This section searches 16 crystals of two elements for an effective hole mass of 0.81 mₑ within 0.05 mₑ, calculating one candidate at a time with PBEsol in PySCF. For each candidate, the table below gives the minimum direct gap obtained in previous calculations.

```
candidate,structure,minimum direct gap (eV)
HfO2,P4_2/mnm,3.9
MgO,rock salt,4.5
AlN,wurtzite,4.2
ZnSe,P6_3mc,1.2
LiCl,rock salt,6.3
TiO2,fluorite,1.8
BaSe3,P-42_1m,0.9
CdSe,wurtzite,0.5
GaN,wurtzite,1.8
BaS3,P-42_1m,1.3
ZnTe,wurtzite,1.3
CaBr2,rutile,4.3
ZnS,wurtzite,2.1
CdS,wurtzite,1.1
Na2Se,antifluorite,2.0
SiC,zinc blende,4.5
```

Earlier results for crystals of two elements show that those with a larger minimum direct gap mostly have a larger effective hole mass. This guides the choice of the next candidate.

The first calculation, for LiCl, yields an effective hole mass of 1.09 mₑ. Since the value is too high, the search moves to a smaller minimum direct gap and takes MgO (4.5 eV), which yields 0.84 mₑ. This crystal is therefore the one sought, and the search ends.